I wanted to find the strain along [110] under uniaxial stress at which the volume per atom of ZnNiCu2 (P4/mmm) reaches 12.129 Å³, within 0.006 Å³, using PBE calculations in GPAW. The available settings are limited to -0.8, 0, +0.8 and +1.6 %, and I have no runs at any other value.

Starting point: 0 %, result 12.056 Å³.

The last value was too low. Because stretching a crystal usually gives it more volume, I chose +0.8 % for the next run, and it gave 12.094 Å³.

From a straight line through the last two runs I expected the target near +1.54 %. The run at +1.6 %, the nearest setting, gave 12.133 Å³.

The result lies within the tolerance of the target, so no further runs are needed.